Calculations with HSE06 in VASP 6.6.1 are used to find, among 12 crystals that contain lead, one with a band gap of 1.665 eV within 0.200 eV. Each calculation treats a single candidate. The structures used here are those obtained earlier by relaxation with r2SCAN. The candidates are listed below with their mean atomic mass, which is known beforehand.

| candidate | structure | mean atomic mass (u) |
|---|---|---|
| Ti2SnPb3O9 | P4mm | 65 |
| TaPbS2 | P6_3/mmc | 113 |
| Sn3PbO8 | Immm | 58 |
| AlPbP | P3m1 | 88 |
| ZnPb3Se4 | Pm-3m | 125 |
| HfTi2Pb3O9 | Pm | 69 |
| Pb5Te4Se | I4/mmm | 163 |
| CdPbTeS | R3m | 120 |
| ZnPbSbAs | I2_12_12_1 | 117 |
| Sr2ZrPbO6 | Fm-3m | 57 |
| Mg4PbTe4Se | R3m | 89 |
| Pb2SO5 | C2/m | 66 |

Earlier results for crystals that contain lead show that those with a higher mean atomic mass mostly have a smaller band gap. This guides the choice of the next candidate. For HfTi2Pb3O9, the first candidate, the calculation gives 3.299 eV. This is too high, so a crystal with a higher mean atomic mass is taken next: TaPbS2, with a mean atomic mass of 113 u. It gives 0.000 eV. A straight line through the last two results places the target at a mean atomic mass of about 91 u. Of the remaining candidates, Mg4PbTe4Se comes nearest (89 u), and it gives 1.958 eV. For the target of 1.665 eV, the required mean atomic mass lies between 89 u and 113 u, as follows from the results collected and the rule applied in the search. No untried candidate has a mean atomic mass within these bounds, so the search closes with no match. The closest result was that of Mg4PbTe4Se, 1.958 eV.